Here we go through 8 crystals of space group P3m1 that contain antimony, calculating the transverse speed of sound of one at a time with MACE-MPA-0+D3(BJ) in MACE, until one reaches 2.314 km/s within 0.030 km/s. The table below lists the volume per atom of each candidate, taken from earlier calculations.

```
candidate  volume per atom (Å³)
GaBSbP                   19.254
GaInSb2                  31.673
Al4SbAs2P                23.401
GaAlSb2                  28.815
Ga4SbAs2P                23.664
AlGaInSb3                30.641
In4SbAs2P                29.380
Ga6SbAs5                 23.836
```

In earlier results for crystals of space group P3m1 that contain antimony, a larger volume per atom usually came with a lower transverse speed of sound. The search makes use of this.

First we calculate AlGaInSb3 and obtain 2.054 km/s.

This is too low, so we go to a crystal with a smaller volume per atom: GaAlSb2, whose volume per atom is 28.815 Å³. It gives 2.300 km/s.

So this is the crystal that matches the target of 2.314 km/s, and the search ends.